## Effect of pressure on the band gap of NaCl (rock salt)

Target: a band gap of 4.916 eV for NaCl (rock salt), within 0.030 eV. Setting varied: pressure. Method: PBE in CP2K 2026.2. Keep in mind that the calculations are available at 0, 1, 2, 3 and 4 GPa and at no other settings.

A first calculation at 4 GPa returns 5.430 eV. Starting from an extreme setting, the first result was too high. Settings on that side are exhausted by definition, so we move inward to 2 GPa. The result there is 5.197 eV.

A straight line through the last two runs reaches the target at about -0.4 GPa. The nearest available setting is 0 GPa, which gives 4.922 eV. That meets the target within the tolerance, which ends the search after three runs.